### Adjusting the electron affinity of WMoS4 (single layer) by biaxial strain in its plane

We want to find the biaxial strain in its plane at which the electron affinity of WMoS4 (single layer) comes to 4.36 eV, to within 0.03 eV, and use PBE calculations in GPAW 26.7.0 for this purpose. It is worth keeping in mind that the runs are limited to a fixed set of settings, namely -2, -1, 0, +1 and +2 %.

The search begins at −1 %, where the value is 4.01 eV. This value lies below the target. One run alone does not tell us in which direction to go, so we try 0 % next and obtain 4.14 eV. The linear estimate from the last two runs is about +1.7 %. The nearest available setting is +2 %, and there the value is 4.45 eV. A straight line through the last two runs reaches the target at about +1.4 %. The nearest setting available is +1 %, which gives 4.30 eV. Since +1 % and +2 % are adjacent settings and the target of 4.36 eV lies between their results, the search cannot be refined any further. Neither result is within the tolerance. We report +1 % as the closer one, with 4.30 eV. Drawing a straight line between the two results, the target would be reached at about +1.4 %.

All of the runs discussed so far are collected in the following table in the order they were carried out.

```
strain (%)  electron affinity (eV)
−1                            4.01
0                             4.14
2                             4.45
1                             4.30
```